The aim here is to find the pressure that gives Th5Sb3 (P6_3/mcm) a lattice parameter c of 6.322 Å within 0.010 Å. All calculations were done with PET-MAD-S 1.6 in UPET 0.3.1. Only 0, 2, 4 and 8 GPa can be used as settings.

Starting at 0 GPa, I obtain 6.451 Å. At this point the result was too high. It is known that pressure usually shortens the lattice parameters, so the next run used 4 GPa and gave 6.324 Å. That is close enough to the target of 6.322 Å, and no further runs were needed.